We want to find the strain along [0001] under uniaxial stress at which Ga2AsP (R3m) has a volume per atom of 22.694 Å³, allowing 0.030 Å³ either way. Each run is a calculation with PBE in VASP 6.6.1. Runs are available at -1.5, 0, +1.5 and +3 % and at no other settings.

A first calculation at -1.5 % yields 22.034 Å³. The result is too low, and stretching a crystal usually gives it more volume. Following that, we choose +1.5 % for the next run and obtain 22.473 Å³. The straight line through our last two points crosses the target near +3.0 %. Running at +3 %, the closest setting, gives 22.705 Å³. This lies within the tolerance, so we are done.

For reference, here are all the runs from this section, in the order they were carried out.

| strain (%) | volume per atom (Å³) |
|---|---|
| -1.5 | 22.034 |
| 1.5 | 22.473 |
| 3 | 22.705 |